The aim is to find, among 11 crystals of four elements, one with an effective electron mass of 0.19 mₑ (tolerance 0.02 mₑ). Each candidate is calculated in turn with PBE+D3(BJ) in VASP 6.6.1. Structures were not relaxed at this level but taken from a PBEsol relaxation.

Earlier calculations give the following minimum direct gaps for the candidates:

| candidate | minimum direct gap (eV) |
|---|---|
| RbSeCF3 (P2_1/c) | 3.74 |
| AlGa4SbAs4 (I-4m2) | 0.42 |
| AlIn2Sb2P (Cm) | 0.35 |
| InGaZnO4 (R3m) | 1.27 |
| GaBSbAs (R3m) | 0.80 |
| MgZnSi2O6 (R3) | 4.80 |
| LiAgCS3 (Cc) | 1.55 |
| ZnCdTeSe (Pmm2) | 0.67 |
| SrCdSbF (P4/nmm) | 0.76 |
| Zn3Hg2SeS4 (R3m) | 0.55 |
| Al2InSbAs2 (Imm2) | 0.67 |

In crystals of four elements, the minimum direct gap and effective electron mass have mostly moved together in earlier results: a larger minimum direct gap, a larger effective electron mass. That is used to pick the next candidate.

The first run, for Al2InSbAs2, gives 0.07 mₑ.

Too low. Moving to a larger minimum direct gap, I ran GaBSbAs (minimum direct gap 0.80 eV) and got 0.30 mₑ.

Above target, so the next candidate has a smaller minimum direct gap: SrCdSbF at 0.76 eV. It gives 0.20 mₑ.

That is close enough to 0.19 mₑ to be within the tolerance, so this crystal is the one sought.